## Choosing the pressure for a desired lattice parameter a in PbBi2Te4 (I-4m2)

The target is a lattice parameter a of 6.16 Å for PbBi2Te4 (I-4m2), with a tolerance of 0.01 Å, and the setting to be varied is the pressure. The calculations are done with PBEsol+SOC in the unnamed plane-wave code. It should be kept in mind that the runs are restricted to the settings 0, 1.5, 3 and 6 GPa.

The initial run is made at 1.5 GPa and gives 6.22 Å.

Pressure usually shortens the lattice parameters, as is known from physics. With the current value too high, this fixes the side on which the next setting lies, and 6 GPa was therefore run. Its result was 6.06 Å.

A straight line through the last two results reaches the target at about 3.2 GPa. The nearest available setting is 3 GPa, which gives 6.16 Å.

This run, at 3 GPa, reaches the target with 6.16 Å, and the search concludes after three runs.